The task is to pick, from 11 crystals of four elements, one with an effective electron mass of 0.09 mₑ, allowing 0.02 mₑ either way. The effective electron mass of each candidate is calculated with revPBE in PySCF 2.15.1, one at a time. Before these calculations, the structures had been relaxed with another method, PBE. Earlier calculations already give the band gap of each candidate, as listed in the following table.

| candidate | band gap (eV) |
|---|---|
| Cd6TeSe2S3 (P31m) | 0.608 |
| YScGaN3 (P3m1) | 0.892 |
| Na6IBrO2 (P4/mmm) | 2.042 |
| Cd6Te2SeS3 (P31m) | 0.388 |
| ScGaInN3 (P3m1) | 0.980 |
| TaAu3Se3S (R3m) | 0.418 |
| Al2GaInP4 (P-4m2) | 1.674 |
| ScAl2InN4 (P3m1) | 1.707 |
| Ca4SeCI2 (C2/m) | 1.036 |
| Tl9Sb2AsS9 (P3m1) | 1.558 |
| YAl2InN4 (P3m1) | 1.489 |

Among crystals of four elements, earlier results show that the effective electron mass is mostly larger when the band gap is larger. This guided which candidate we tried. The first candidate is Ca4SeCI2, and its effective electron mass comes out as 0.50 mₑ. This is too high, so we next take a crystal with a smaller band gap: Cd6Te2SeS3, whose band gap is 0.388 eV. It gives 0.08 mₑ. That matches the target of 0.09 mₑ, and so this crystal is the one sought. The search took two runs in total.